## Screening crystals that contain oxygen for a specified band gap

This record addresses the following question: which of 8 crystals that contain oxygen has a band gap of 2.538 eV, within 0.040 eV? The band gap is calculated for one candidate at a time with PBE+D4 in the unnamed code.

The mean atomic mass, known for all candidates, is given in the table below.

| candidate | mean atomic mass (u) |
|---|---|
| RbNaH2O2 (Pm) | 23.7 |
| Ag2O (CdI2 type) | 77.2 |
| CsRbNa2H4O4 (Cm) | 27.7 |
| CsNaH2O2 (Pm) | 31.7 |
| MgZn2O3 (P-3m1) | 33.8 |
| Na2O (P6_3/mmc) | 20.7 |
| NaCuH2O2 (C2) | 20.1 |
| SiO2 (P4_2/mnm) | 20.0 |

For crystals that contain oxygen, earlier results indicate that mean atomic mass and band gap mostly move in opposite directions. Candidates with a higher mean atomic mass are therefore expected to have a smaller band gap.

Calculated first, CsRbNa2H4O4 has a band gap of 2.443 eV. Since the result is below target, RbNaH2O2 is chosen for its lower mean atomic mass of 23.7 u. It gives 2.566 eV. As the result falls within the tolerance, this crystal is the one the search was for.